## Tuning the density of TiVGe4 (F222) through the biaxial strain in the (001) plane

We look for the biaxial strain in the (001) plane that gives TiVGe4 (F222) a density of 7.045 g/cm³, within 0.010 g/cm³, using r2SCAN calculations in VASP 6.6.1. The available runs cover 0, +0.8, +1.6 and +2.4 % and nothing in between.

The first run, at 0 %, gives 7.128 g/cm³.

So far the result is too high, and stretching a crystal usually lowers its density. That points the search toward +1.6 %, where the value becomes 6.957 g/cm³.

A linear estimate from the last two results points to about +0.78 %. We run the nearest available setting, +0.8 %, and get 7.042 g/cm³.

With the target reached within the tolerance, no further runs are needed. In total the search took three runs.